At what share of Ta replaced by Nb does Ta2O5 (Pbam) reach a band gap of 3.08 eV, to within 0.01 eV? I run rSCAN calculations in Quantum ESPRESSO to answer that. Before these calculations, r2SCAN serves to relax the crystal structures. I can run the calculations at 0, 25, 50, 75 and 100 % and at no other settings.

At 50 %, the first run comes out at 3.04 eV. The value lies below the target. To find the direction, I add a run at 100 %, which gives 3.02 eV.

Wrong direction, so 25 %, on the other side, is next. It gives 3.08 eV. It falls within the tolerance, which ends the search after three runs.